**Volume per atom of Y2SeO2 (I4/mmm) as a function of pressure**

For Y2SeO2 (I4/mmm), we look for the pressure that brings the volume per atom to 16.9 Å³, to within 0.1 Å³, using PBEsol calculations in Quantum ESPRESSO. For this, the options are 0, 1.5, 3 and 6 GPa, with nothing outside that list.

Run one is at 0 GPa and comes out at 17.2 Å³. 3 GPa comes next, because the value is too high and pressure lowers the volume per atom. This run gives 16.6 Å³. Using a straight line through the two latest runs, the estimate is about 1.5 GPa. The nearest setting available is 1.5 GPa. Result: 16.9 Å³. Close enough to 16.9 Å³, so no further runs are needed.